## Determination of the strain along [100] under uniaxial stress at which Ti2NbWO8 (Immm) attains a target volume per atom

Calculations with vdW-DF-cx in SIESTA 5.4.2 were used to establish the strain along [100] under uniaxial stress at which Ti2NbWO8 (Immm) attained a volume per atom of 11.10 Å³, with a tolerance of 0.01 Å³. The grid of settings comprised 0, +1.5, +3 and +4.5 % only.

The search began at 0 %, where the value was 10.97 Å³. Because stretching a crystal usually gives it more volume, and the result up to that point was too low, +3 % was chosen next. It gave 11.08 Å³. Since the previous step was in the correct direction but too small, a run at +4.5 %, further along, was carried out. It yielded 11.13 Å³. No setting met the tolerance. The target of 11.10 Å³ lay between the results for +3 % and +4.5 %, which are neighbouring settings, but neither result was close enough. The closer one was +3 %, with 11.08 Å³. Linear interpolation between the two results placed the target at about +3.6 %.